## Which biaxial strain in the (0001) plane gives Sc2AlInO6 (R3) the wanted band gap

We look for the biaxial strain in the (0001) plane that brings the band gap of Sc2AlInO6 (R3) to 4.17 eV (tolerance 0.03 eV), calculating with SCAN in VASP. The crystal structures were relaxed beforehand with PBE. The calculations can be run at -2, -1, 0, +1 and +2 % and at no other settings.

The first run, at 0 %, gives 3.96 eV.

The value is too low. With a single point the direction is unclear, so we try +2 %, which gives 3.58 eV.

The last two runs, joined by a straight line, point to about -1.1 %. The closest setting we can use is -1 %, giving 4.09 eV.

Still short of the target, so we continue in the same direction to -2 % and get 4.17 eV.

This is within the tolerance, so the search ends.

Below is the full list of runs described above, in chronological order.

```
strain (%),band gap (eV)
0,3.96
2,3.58
-1,4.09
-2,4.17
```